This section describes a search for the pressure that brings the Debye temperature of NaF (rock salt) to 496.8 K, within 2.0 K. All runs use PBEsol in VASP. The set of admissible settings is restricted to 0, 1.5, 3, 4.5 and 6 GPa.

A first calculation is carried out at 0 GPa. It gives 481.1 K. With the first run placed at the limit of the range and its value below the target, the choice of direction is fixed. The workflow proceeds to 3 GPa, for which the result is 508.7 K. A straight line through the last two runs reaches the target at about 1.7 GPa. The nearest available setting is 1.5 GPa, which gives 495.7 K. As this lies within the tolerance, the search terminates here.